Reaching a target mean nearest-neighbour distance in YSb (rock salt) by varying the share of Y replaced by Sc

Which share of Y replaced by Sc gives YSb (rock salt) a mean nearest-neighbour distance of 3.00 Å, within 0.01 Å? We find out by calculation with MACE-MPA-0 in MACE 0.3.16. Runs are available only at 0, 33.3, 66.7 and 100 %.

First run: at 0 %, the result is 3.11 Å. The first run used an extreme setting. Its value is too high. Only settings on one side remain. The next run uses 33.3 %. It gives 3.02 Å. The last step went the right way but not far enough. So the next run is at 66.7 %, further on. It gives 2.96 Å. The search ends without a match. Settings 33.3 % and 66.7 % sit next to each other. Their results enclose 3.00 Å. Neither is close enough. The best run is 33.3 %, giving 3.02 Å. A linear estimate places the target at about 44 %.

The table lists every run described above, in the order in which it was made.

```
share replaced (%)  mean nearest-neighbour distance (Å)
0                                                  3.11
33.3                                               3.02
66.7                                               2.96
```